### Dependence of the volume per atom of TaB2 (P6/mmm) on share of Ta replaced by W

The aim is to find the share of Ta replaced by W at which the volume per atom of TaB2 (P6/mmm) reaches 8.84 Å³, within 0.02 Å³. This is determined by calculations with PBEsol in GPAW 26.7.0. Only the settings 0, 33.3, 66.7 and 100 % can be used for the runs.

Starting at 0 % gave 9.05 Å³.

A value that was too high was obtained with the first run, which used an extreme setting. Settings on one side only are left to be tried. 66.7 % was run next and yielded 8.84 Å³.

This is within the tolerance of the target, and the search was ended after two runs.